Screening films with (11-20) faces by electron affinity

Goal: among 8 films with (11-20) faces, find one with an electron affinity of 2.92 eV, within 0.06 eV. Electron affinity is calculated one candidate at a time with PBEsol in VASP. These calculations start from structures relaxed with LDA. Earlier calculations supply band gap for all candidates, listed below.

| candidate | crystal structure | film | band gap (eV) |
|---|---|---|---|
| Ba2PCl(11-20) | R-3m | 11.4 Å | 0.73 |
| AlB3As2P2(11-20) | R3m | 8.5 Å | 0.32 |
| MgCdS2(11-20) | P3m1 | 8.1 Å | 2.58 |
| AlInSbAs(11-20) | P3m1 | 8.5 Å | 1.00 |
| Hg2TeSe(11-20) | P3m1 | 6.6 Å | 1.09 |
| MgSiO3(11-20) | R-3 | 9.4 Å | 3.80 |
| Al2SbAs(11-20) | R3m | 18.7 Å | 0.46 |
| Si2Ge3Sn(11-20) | P3m1 | 8.0 Å, H-capped | 1.09 |

The choice follows a trend seen before in films with (11-20) faces. A larger band gap there mostly means a smaller electron affinity.

1. Starting with AlB3As2P2(11-20), the electron affinity comes out as 4.80 eV.
2. Result too high. Next candidate MgCdS2(11-20), band gap 2.58 eV, larger than before. Result 3.75 eV.
3. The result is above target, so MgSiO3(11-20), with a larger band gap of 3.80 eV, is next. It gives 2.92 eV.

This crystal is the one the search was looking for.